We searched for the biaxial strain in the (111) plane at which AlN (zinc blende) had a maximum zone-centre phonon frequency without LO shift of 668 cm⁻¹, allowing a deviation of 3 cm⁻¹. All runs used PBEsol in the unnamed plane-wave code. We restricted ourselves to -2, -1, 0, +1 and +2 %, because no calculations could be carried out at any other setting.

We started at +2 % and got 633 cm⁻¹.

We had started at one end of the range, and the result there was already too low. Because no setting lay further out on that side, the search could only continue in the other direction. The next run used 0 % and returned 648 cm⁻¹.

A straight line through the last two runs reached the target at about -2.7 %. The nearest setting available was -2 %, which gave 684 cm⁻¹.

We drew a straight line through the last two results. It crossed the target at about -1.1 %, so we ran the nearest available setting, -1 %, and got 667 cm⁻¹.

This was within the tolerance, so the search stopped here.